## Screening films that contain tantalum for a chosen density of states near the Fermi level

With PBE in the unnamed code, the density of states near the Fermi level of 13 films that contain tantalum is calculated in turn to find one within 0.04 states/eV per atom of 0.64 states/eV per atom. Known values of mean nearest-neighbour distance from earlier calculations:

| candidate | crystal structure | film | mean nearest-neighbour distance (Å) |
|---|---|---|---|
| HfTaNb2C3(11-20) | R3m | 7.9 Å | 2.1287 |
| TiTa3(110) | Fm-3m | 9.3 Å | 2.7462 |
| TaNb2CN2(010) | Imm2 | 4.4 Å | 2.1363 |
| HfTaC2(11-20) | R-3m | 8.0 Å | 2.1760 |
| TaNbCN(11-20) | R3m | 9.5 Å | 2.1065 |
| LiZrTa(10-10) | P6_3/mmc | 8.2 Å | 2.6882 |
| Ta3SiGe5(001) | C2 | 20.3 Å | 2.6136 |
| ScTaCo2(110) | P4/mmm | 10.9 Å | 2.5588 |
| ScTaFeCo(110) | P4mm | 4.3 Å | 2.4386 |
| Ta2Pt6Si3Ge(100) | – | 8 Å, Ta at the surface | 2.4913 |
| TaNbRu2(110) | P4/mmm | 6.5 Å | 2.6662 |
| Ta9Fe2(111) | – | 10 Å, Fe at the surface | 2.6397 |
| Ta2AsP(100) | Imm2 | 5.1 Å | 2.4941 |

The choice is guided by earlier results for films that contain tantalum: where the mean nearest-neighbour distance is larger, the density of states near the Fermi level is mostly higher as well.

The first result, for LiZrTa(10-10), is 0.89 states/eV per atom. This is more than the target, which points toward a smaller mean nearest-neighbour distance. Ta2AsP(100), with 2.4941 Å, gives 0.64 states/eV per atom. That meets the target of 0.64 states/eV per atom, and the search stops after two runs.